The aim here is to identify, among 13 crystals that contain potassium, a crystal whose effective electron mass equals 0.245 mₑ within 0.030 mₑ. Candidates are calculated one after another with PBEsol in VASP. Earlier calculations provide the band gap for every candidate, as given in the following table.

| candidate | band gap (eV) |
|---|---|
| KAlSiO4 (P31c) | 4.5 |
| K4ZnAs2 (R-3m) | 0.8 |
| K4HBr3 (Pm-3m) | 3.3 |
| KCrAs2O7 (C2) | 1.3 |
| KIrS2 (P-3m1) | 1.2 |
| CsK3Se2S4 (Cm) | 1.1 |
| KPTeH2O3 (Cm) | 2.9 |
| KHf2AsO6 (Amm2) | 3.3 |
| K2PbF4 (I4/mmm) | 3.3 |
| K2AgI3 (P-3m1) | 2.4 |
| K2LiSbI6 (Fm-3m) | 1.6 |
| K2SnAs2 (Ibam) | 0.9 |
| K2Hg3Sn2S8 (C2) | 1.3 |

Earlier results for crystals that contain potassium show that those with a larger band gap mostly have a larger effective electron mass, and this guides the choice of candidates.

For K4HBr3, the first candidate, the calculation yields 0.778 mₑ.

The result lies above the target. A candidate with a smaller band gap is therefore selected, namely KIrS2, at 1.2 eV, and its calculation yields 0.430 mₑ.

Since the value exceeds the target, the next candidate should have a smaller band gap. The choice falls on K4ZnAs2 (0.8 eV), which gives 0.235 mₑ.

This crystal thus satisfies the criterion, and the search ends here.